Crystals that contain nitrogen with a prescribed bulk modulus

This entry seeks, among 12 crystals that contain nitrogen, one with a bulk modulus of 250.12 GPa, within 8.00 GPa. The bulk modulus is calculated for one candidate at a time with PET-OMAD-S in UPET. Below, the volume per atom of each candidate is given as found in earlier calculations.

```
candidate   structure  volume per atom (Å³)
Ta2Zn3CdN6         C2                11.910
CdCN2           I-42d                16.558
Ta2NbN3           P-6                11.277
Ta3Nb3P4N2         C2                13.985
Ge3N4           Fd-3m                 9.941
Y2GaN3           P3m1                15.725
Nb8CN7           C2/m                10.496
ZrHfTi2N4        Cmmm                10.547
Al2GaN3        I4/mmm                 8.678
Ga4P3N          P-43m                17.599
Al4SbP2N        P-4m2                18.934
ZrTi2VN2         Amm2                12.467
```

Within crystals that contain nitrogen, earlier results link a larger volume per atom to a lower bulk modulus in most cases, which guides the choice of candidates.

Starting with Al4SbP2N gives 88.92 GPa. Since the result falls short of the target, ZrTi2VN2 follows, its volume per atom being smaller at 12.467 Å³. The result is 208.40 GPa. Linear estimate: a volume per atom near 10.209 Å³. The closest remaining candidate is Ge3N4, at 9.941 Å³, with a result of 218.87 GPa. The value is below the target. A candidate with a smaller volume per atom, Al2GaN3 at 8.678 Å³, gives 252.14 GPa. That value meets the target of 250.12 GPa, so this crystal is the one looked for.